# Biaxial strain in the (001) plane and the maximum zone-centre phonon frequency without LO shift of AlN (rock salt): locating a target value

We want the maximum zone-centre phonon frequency without LO shift of AlN (rock salt) to be 600.2 cm⁻¹, within 6.0 cm⁻¹. The question is which biaxial strain in the (001) plane gives this. Calculations with PBEsol in SIESTA 5.4.2 answer it. A calculation is possible at -3, -2, -1 and 0 %, but at no other setting.

First, a run at 0 %. This gives 477.8 cm⁻¹.

Since the first run sits at the end of the range and gives a value that is too low, only one direction is open. We try -2 %. This gives 562.1 cm⁻¹.

A linear estimate from the last two runs gives about -2.9 %. The nearest available setting is -3 %. There we get 603.2 cm⁻¹.

This value is close enough to the target of 600.2 cm⁻¹. The search stops here.